**Searching crystals that contain aluminium for a given Debye temperature**

Using PET-OMat-S in UPET 0.3.1, I calculate the Debye temperature of one candidate at a time until one of 10 crystals that contain aluminium reaches 309 K, within 10 K.

The following table lists the volume per atom for every candidate, as known from earlier calculations.

| candidate | structure | volume per atom (Å³) |
|---|---|---|
| TiAlCoPt | P4mm | 14.129 |
| ScAl3In2N6 | P31m | 13.021 |
| LaAl | CsCl type | 27.484 |
| V3Al2WC2 | P3m1 | 12.410 |
| AlCoCu2 | R3m | 12.251 |
| Al2InB3As6 | Cm | 19.523 |
| AlIn3BiAs3 | Amm2 | 30.403 |
| Al3NiAgIr | P4mm | 14.122 |
| Ca2NbAlS6 | R3 | 23.814 |
| ScAl2InN4 | P-42m | 12.838 |

Within crystals that contain aluminium, the earlier data show that a larger volume per atom usually means a lower Debye temperature. This guides which crystal I look at next. My first calculation is for AlCoCu2, and it gives 383 K. Since the value is too high, I choose a crystal with a larger volume per atom, namely TiAlCoPt at 14.129 Å³. Its result is 307 K. This crystal meets the requirement, so no further candidates need to be checked.